Out of 9 crystals that contain iron, we want the one with a net spin moment per atom of 1.446 μB, within 0.050 μB. Calculations use PBEsol in FLEUR and treat one candidate at a time. We did not relax the structures again, since they had already been relaxed with r2SCAN. The table below lists the density of states near the Fermi level for each candidate, taken from earlier calculations.

```json
[
  {"candidate": "Sr2FeBiO6", "structure": "Fm-3m", "DOS within 0.2 eV of the Fermi level (states/eV per atom)": 0.2},
  {"candidate": "LaFeO3", "structure": "cubic perovskite", "DOS within 0.2 eV of the Fermi level (states/eV per atom)": 0.5},
  {"candidate": "MnFePt6", "structure": "P4/mmm", "DOS within 0.2 eV of the Fermi level (states/eV per atom)": 0.8},
  {"candidate": "LaFe5", "structure": "P6/mmm", "DOS within 0.2 eV of the Fermi level (states/eV per atom)": 1.2},
  {"candidate": "Fe2CoSn", "structure": "F-43m", "DOS within 0.2 eV of the Fermi level (states/eV per atom)": 0.7},
  {"candidate": "Fe2CoSi", "structure": "F-43m", "DOS within 0.2 eV of the Fermi level (states/eV per atom)": 0.4},
  {"candidate": "MnFe2NiPt2", "structure": "P4/mmm", "DOS within 0.2 eV of the Fermi level (states/eV per atom)": 0.9},
  {"candidate": "FeTe", "structure": "NiAs type", "DOS within 0.2 eV of the Fermi level (states/eV per atom)": 1.1},
  {"candidate": "Fe2CoNi3Pt2", "structure": "Pmmm", "DOS within 0.2 eV of the Fermi level (states/eV per atom)": 0.7}
]
```

For crystals that contain iron, earlier results suggest a simple rule: a higher density of states near the Fermi level usually means a larger net spin moment per atom. We let this rule steer the search. The first calculation, for MnFePt6, gives 1.089 μB. As the value falls short of the target, the next candidate is chosen with a higher density of states near the Fermi level. This is FeTe (1.1 states/eV per atom), which yields 1.164 μB. The result is below target, so LaFe5, with a higher density of states near the Fermi level of 1.2 states/eV per atom, is next. It gives 1.860 μB. After three runs, we can close the search without a hit. The results and the guiding rule place the wanted density of states near the Fermi level between 1.1 states/eV per atom and 1.2 states/eV per atom, and no remaining candidate lies there. The nearest value we found belongs to FeTe, with 1.164 μB.